A crystal with a target minimum direct gap among sheets that contain silicon

Here the goal is a minimum direct gap of 2.292 eV, to within 0.060 eV, among 12 sheets that contain silicon. I did the calculations one by one with PBE+D3(BJ) in VASP.

From earlier calculations I already had the mean nearest-neighbour distance of each candidate:

```json
[
  {"candidate": "Si3As2O9", "form": "single layer", "mean nearest-neighbour distance (Å)": 1.66},
  {"candidate": "SiPbN2", "form": "single layer", "mean nearest-neighbour distance (Å)": 1.89},
  {"candidate": "Si3GeC2O4", "form": "single layer", "mean nearest-neighbour distance (Å)": 1.73},
  {"candidate": "V2MoSiO10", "form": "single layer", "mean nearest-neighbour distance (Å)": 1.67},
  {"candidate": "BeSiCS", "form": "single layer", "mean nearest-neighbour distance (Å)": 1.89},
  {"candidate": "PtSiTeSe2S", "form": "2 layers", "mean nearest-neighbour distance (Å)": 2.43},
  {"candidate": "SiPbAs2", "form": "single layer", "mean nearest-neighbour distance (Å)": 2.46},
  {"candidate": "Mg2SiSe6S", "form": "single layer", "mean nearest-neighbour distance (Å)": 2.33},
  {"candidate": "Hg6Si2O7", "form": "2 layers", "mean nearest-neighbour distance (Å)": 1.84},
  {"candidate": "SiP", "form": "2 layers", "mean nearest-neighbour distance (Å)": 2.26},
  {"candidate": "SiS2", "form": "single layer", "mean nearest-neighbour distance (Å)": 2.15},
  {"candidate": "SiSnCS", "form": "single layer", "mean nearest-neighbour distance (Å)": 2.01}
]
```

I chose the next candidate using a trend from earlier results: for sheets that contain silicon, a larger mean nearest-neighbour distance mostly means a smaller minimum direct gap.

I started with Si3As2O9, which gives 5.303 eV. Since the value is too high, the next choice is Mg2SiSe6S, whose mean nearest-neighbour distance is larger at 2.33 Å. The result is 0.792 eV. Linearly, the last two results point to a mean nearest-neighbour distance of about 2.11 Å. The nearest remaining crystal is SiS2 with 2.15 Å. It comes out at 2.263 eV. That matches 2.292 eV, so this is the crystal I was after, found in three runs.